This search looks among 13 crystals that contain gallium for one whose band gap is 3.555 eV within 0.100 eV, calculating candidates one by one with PBE in ABINIT 10.8.3. The crystal structures used here had been relaxed beforehand with a different method, PBEsol.

The following table collects the mean atomic mass, which is known in advance for all candidates.

| candidate | structure | mean atomic mass (u) |
|---|---|---|
| YGaN2 | P-3m1 | 46.66 |
| Ga3P2N | P3m1 | 47.52 |
| GaIn3Cu4O8 | C2/m | 49.77 |
| Al2Ga2CO4 | Cc | 29.94 |
| AlGaO3 | R3c | 28.94 |
| Y3GaN4 | Pm | 49.06 |
| GaNi | CsCl type | 64.21 |
| GaInSbAs | P3m1 | 95.31 |
| Sc3GaN4 | R-3m | 32.58 |
| Ti2GaTlS6 | Pmm2 | 56.22 |
| AlGa2As3 | I-4m2 | 65.20 |
| AlGa2Sb3 | P3m1 | 88.62 |
| MgZrGaRu | F-43m | 71.58 |

Since earlier results for crystals that contain gallium show a higher mean atomic mass mostly accompanying a smaller band gap, the search among them relied on this tendency. The first candidate is GaIn3Cu4O8, whose band gap comes out as 0.371 eV. To raise the result, we choose a crystal with a lower mean atomic mass, AlGaO3 at 28.94 u, which gives 3.977 eV. From the last two results, a linear estimate suggests a mean atomic mass of about 31.38 u. Among the remaining crystals, Sc3GaN4 (32.58 u) lies nearest and gives 0.527 eV. This is too low, so a crystal with a lower mean atomic mass comes next: Al2Ga2CO4, whose mean atomic mass is 29.94 u. It gives 3.367 eV. The guiding rule, applied to the results gathered so far, narrows the mean atomic mass of the wanted crystal to the range from 28.94 u to 29.94 u. None of the candidates left to try falls within it, so the screening stops short of its aim, the nearest value being the 3.367 eV found for Al2Ga2CO4.